Which of 15 crystals that contain zirconium has a maximum zone-centre phonon frequency without LO shift of 503 cm⁻¹, within 10 cm⁻¹? The maximum zone-centre phonon frequency without LO shift is calculated for one candidate at a time with PET-OMat-S in UPET.

Previous calculations give the following bulk moduli for the candidates.

| candidate | structure | bulk modulus (GPa) |
|---|---|---|
| ZrCo6Ge5Sn | P-6m2 | 162 |
| ZrPt7Si5Ge3 | Pm | 142 |
| Zr3CoNi4Si4 | Pm | 161 |
| ZrHf2CN2 | Imm2 | 238 |
| Zr3Hf2N5 | C2/m | 242 |
| Zr2InCoNi | Cmmm | 128 |
| ZrTa4C5 | C2/m | 291 |
| ZrNiSi2 | Pmn2_1 | 139 |
| CaZrAl8 | C2/m | 65 |
| Zr2NCl | P-6m2 | 114 |
| ZrTaSi4 | F222 | 150 |
| ZrNbMo2N4 | P2/m | 291 |
| ZrAlB4 | Pmmm | 187 |
| ZrTi2WN4 | P2/m | 276 |
| Zr10Ge7 | P-31m | 115 |

Previous calculations on crystals that contain zirconium show that a higher maximum zone-centre phonon frequency without LO shift is mostly found together with a higher bulk modulus. The next candidate is chosen with this in mind.

The first candidate is CaZrAl8, with a maximum zone-centre phonon frequency without LO shift of 335 cm⁻¹. Since the value falls short of the target, the next candidate has a higher bulk modulus. This is ZrNiSi2 (139 GPa), which yields 404 cm⁻¹. A straight line through the last two results puts the target at a bulk modulus of about 245 GPa. Of the remaining candidates, Zr3Hf2N5 comes closest (242 GPa), and it gives 502 cm⁻¹. The result for Zr3Hf2N5, 502 cm⁻¹, is within tolerance, completing the search after three runs.